Suppose we want the density of WMoO6 (P4/mmm) to be 5.702 g/cm³, give or take 0.020 g/cm³. What pressure is needed? Calculations with PBEsol, using VASP, will tell us. Each calculation has to use one of the settings listed here: 0, 5, 10 and 15 GPa.

The first run, at 10 GPa, gives 5.915 g/cm³.

So far the value is too high. Since pressure raises the density, the next setting to try is 0 GPa, which gives 5.689 g/cm³. This lies within the tolerance, so the search is finished after two runs.